At what biaxial strain in the (111) plane does the maximum zone-centre phonon frequency without LO shift of Mg4TeSe3 (Pm-3m) reach 274 cm⁻¹, within 2 cm⁻¹? To be settled by HSE06 calculations in VASP 6.6.1. We are restricted to -2, -1, 0, +1 and +2 %. Any other setting cannot be run.

First run at −1 %: 282 cm⁻¹. The value is too high, but a single run gives no direction. Tried +1 % next and got 265 cm⁻¹. Drawing a straight line through the last two points puts the target near −0.1 %. The closest setting on offer is 0 %. Result: 274 cm⁻¹. Target reached: 0 % gives 274 cm⁻¹. Search finished after three runs.